The task is to find the biaxial strain in the (001) plane at which NbH (I4/mmm) has a Fermi velocity of 5.9 ×10⁵ m/s, within 0.1 ×10⁵ m/s. The runs use rSCAN in Quantum ESPRESSO. All structures come from an earlier relaxation with r2SCAN, a different method. Only the following settings are available: -1.5, -0.75, 0, +0.75 and +1.5 %.

Run one is made at 0 % and gives 5.6 ×10⁵ m/s.

That is too low, and one run alone does not show which way to go, so a second run is made at +0.75 %. It gives 5.9 ×10⁵ m/s. The search therefore ends here, after two runs, with a result close enough to 5.9 ×10⁵ m/s.